## Locating a chosen degree of spin polarisation near the Fermi level among crystals with the Heusler structure that contain nickel

Among 8 crystals with the Heusler structure that contain nickel, we seek one with a degree of spin polarisation near the Fermi level of 82.39 % within 2.00 %. The calculations use PBE as implemented in GPAW 26.7.0, one candidate at a time.

For each candidate, the mean nearest-neighbour distance is known from previous calculations. These values are shown below.

| candidate | mean nearest-neighbour distance (Å) |
|---|---|
| GaNi2Ru | 2.537 |
| CdNi2Ru | 2.622 |
| MnNi2Sb | 2.623 |
| MnNi2Ge | 2.514 |
| FeCoNi2 | 2.452 |
| Al2CoNi | 2.496 |
| TiAl2Ni | 2.642 |
| MnInNi2 | 2.620 |

Earlier results for crystals with the Heusler structure that contain nickel show that a larger mean nearest-neighbour distance mostly goes with a lower degree of spin polarisation near the Fermi level. This trend guides the choice of candidates.

We start with CdNi2Ru, which gives 56.87 %. Since the value is below the target, we try GaNi2Ru, with a smaller mean nearest-neighbour distance of 2.537 Å. This gives 44.96 %. The result for GaNi2Ru moved away from the target, against the rule of thumb. The mean nearest-neighbour distance is therefore not the only factor. The search continues. Since the value is below the target, we try FeCoNi2, with a smaller mean nearest-neighbour distance of 2.452 Å. This gives 81.96 %. With this result inside the tolerance, the search identifies this crystal and stops.